Finding the biaxial strain in its plane that gives GeAsSe (single layer) a chosen minimum direct gap

At which biaxial strain in its plane does the minimum direct gap of GeAsSe (single layer) come to 1.75 eV, within 0.02 eV? Calculations with LDA in Quantum ESPRESSO 7.5 give the answer. The structures used here are not relaxed with the same method. They were relaxed earlier with PBEsol. Results can be looked up for the settings 0, +1, +2 and +3 %, but not for any intermediate setting.

The first run, at 0 %, gives 1.85 eV. With the first run at the edge of the range and its value too high, there is just one direction left. We continue with +2 % and obtain 1.64 eV. A linear estimate from the last two runs puts the target near +1.0 %. We use the closest available setting, +1 %, and get 1.75 eV. With this result the target of 1.75 eV is met, and the search ends.